From 11 crystals of space group Cmc2_1, a crystal with a band gap of 2.48 eV, within 0.10 eV, was sought. Each candidate was calculated individually with r2SCAN in Quantum ESPRESSO 7.5. Prior to these calculations, the structures were relaxed with PBEsol. For all candidates, the mean atomic mass had been determined previously. The values are listed below.

```
candidate  mean atomic mass (u)
Si2N2O                       20
Cs2LiVO4                     48
AlB2N3                       15
NaSi2N3                      20
La2Hf2O7                     68
Ti2N2O                       28
Li2AgI3                      84
La2Ti2O7                     44
Al2BN3                       18
NiO                          37
YAl2N3                       31
```

Earlier results for crystals of space group Cmc2_1 showed that those with a higher mean atomic mass mostly had a smaller band gap. This guided the choice of candidates.

1. For NiO, the first crystal calculated, the result was 0.00 eV.
2. As the last result was too low, the search moved to a lower mean atomic mass and took Al2BN3 (18 u), giving 5.23 eV.
3. The straight line through the previous two results reached the target at a mean atomic mass of about 28 u. Among those left, Ti2N2O was nearest, at 28 u, and its result was 2.54 eV.

This value agreed with the target of 2.48 eV within the tolerance, and the crystal was taken as the one sought.